Calculations with PBEsol, done in VASP 6.6.1, are used to find the biaxial strain in the (0001) plane at which the volume per atom of Ta3W2C5 (R-3m) comes to 11.055 Å³, within a tolerance of 0.030 Å³. For reference, the available settings are -1.5, 0, +1.5 and +3 %, and no others.

At −1.5 %, the first calculation yields 10.493 Å³. The value so far is too low. Since stretching a crystal usually gives it more volume, the next run moves to +1.5 %, which gives 10.876 Å³. The last two points define a straight line that meets the target at about +2.9 %. At +3 %, the closest available setting, the value is 11.059 Å³. This lies within the tolerance, so the search ends after three runs.